I looked for the isotropic strain at which W2C (P-3m1) has a pressure of −28 GPa, allowing 1 GPa either way, and used r2SCAN+rVV10 in the unnamed code for every run. The settings are limited to -2.07, -1.6, -0.69, +1.04, +1.82, +1.88, +2.88, +4.03 and +5.35 %, so any run has to use one of them.

I began with a run at +5.35 % and got −36 GPa. The current value is too low. Compressing the lattice raises the pressure, so I chose +2.88 % as the next setting. It gave −24 GPa. The last two runs put the target at about +3.703 % on a straight line. At +4.03 %, the nearest available setting, I got −30 GPa. This search ended without a match. +2.88 % and +4.03 % are next to each other among the available settings, and their results enclose −28 GPa, yet both fall outside the tolerance. I record +4.03 % as the closest, with −30 GPa. Interpolating linearly between them puts the target at about +3.647 %.

The table below lists every run described above, in the order in which I made them.

```
strain (%)  pressure (GPa)
5.35                   −36
2.88                   −24
4.03                   −30
```